Among 11 crystals that contain aluminium, I looked for one with a formation energy of -0.38 eV/atom (within 0.09 eV/atom), calculating candidates one by one with vdW-DF-cx in SIESTA. The table below gives the volume per atom of the candidates, taken from earlier calculations.

| candidate | volume per atom (Å³) |
|---|---|
| AlRuBi2O6 (P4/mmm) | 11.58 |
| AlGaIn2O6 (R3) | 10.85 |
| Al3Cu3Ag2 (C2/m) | 14.24 |
| Al3SbAs2 (P3m1) | 25.57 |
| Sc2AlP3 (P-6m2) | 18.15 |
| LiMgAl (half-Heusler) | 21.58 |
| Al3SbN2 (P3m1) | 15.52 |
| NbAl3 (I4/mmm) | 15.87 |
| Al4SiPb (R3m) | 21.16 |
| Al2NiRu (P4/mmm) | 12.69 |
| LiScNbAlO6 (Pm) | 12.35 |

Earlier results for crystals that contain aluminium show that those with a larger volume per atom mostly also have a higher formation energy, and this is used to guide the choice of candidates. For the first candidate, AlRuBi2O6, the formation energy comes out as -1.66 eV/atom. Too low, so Sc2AlP3 was next, as its volume per atom of 18.15 Å³ is larger. The result was -1.05 eV/atom. A linear estimate from the last two results points to a volume per atom near 25.37 Å³. The closest remaining candidate is Al3SbAs2, at 25.57 Å³, which gives -0.35 eV/atom. This is the crystal in question, and the search ends after three runs.